## Finding the pressure that gives MgZnO2 (R3m) the wanted minimum direct gap

Task: find the pressure at which the minimum direct gap of MgZnO2 (R3m) reaches 1.374 eV, within 0.007 eV. Calculations use PBE in CP2K. The calculations cover 0, 2, 4, 6 and 8 GPa. No other settings are available.

Start at 0 GPa. Result: 1.351 eV. Run one was made at an extreme setting and came out too low. That leaves settings on one side only. 2 GPa is next, with a result of 1.387 eV. The search ends without a match. 0 GPa and 2 GPa are neighbours, and their results bracket 1.374 eV. Both miss the tolerance. The closest is 2 GPa at 1.387 eV. Linear interpolation puts the target near 1.3 GPa.